Searching among crystals that contain lithium for a chosen band gap

Which of 13 crystals that contain lithium reaches a band gap of 1.9 eV, within 0.1 eV? To answer this, I computed the band gap of one candidate at a time with r2SCAN in VASP 6.6.1. The structures used here had been relaxed with PBEsol in advance. The table below gives the known mean atomic mass of every candidate.

| candidate | structure | mean atomic mass (u) |
|---|---|---|
| Li2CoCuO4 | I-4m2 | 25.04 |
| LiMnO2 | P-1 | 23.47 |
| LiGaS2 | Pna2_1 | 35.20 |
| Li4PC2N3 | Amm2 | 12.48 |
| LiIn2Ru | Heusler | 84.41 |
| Li2TaNb3In2N8 | C222 | 50.95 |
| Li2AgSbO4 | P-6m2 | 38.44 |
| Li2V3MnO8 | R3m | 24.97 |
| Li3AsO4 | I4/mmm | 19.97 |
| LiVF4 | I4_1md | 22.31 |
| Li2I3 | R-3c | 78.92 |
| Li2AlGaO4 | Pc | 21.82 |
| Li6CoCl8 | Fm-3m | 25.61 |

Within crystals that contain lithium, earlier calculations show that the band gap mostly moves against the mean atomic mass, such that a higher mean atomic mass means a smaller band gap. The search followed this trend.

I began with Li2V3MnO8 and found a band gap of 0.5 eV. With the result too low, I selected Li4PC2N3, which has a lower mean atomic mass of 12.48 u. It yielded 2.4 eV. Drawing a straight line through the two most recent points, I expect the target at a mean atomic mass of roughly 15.77 u. I therefore calculated Li3AsO4, whose mean atomic mass of 19.97 u is the closest left, and obtained 1.9 eV. The crystal thus meets the criterion, and the search was complete after three runs.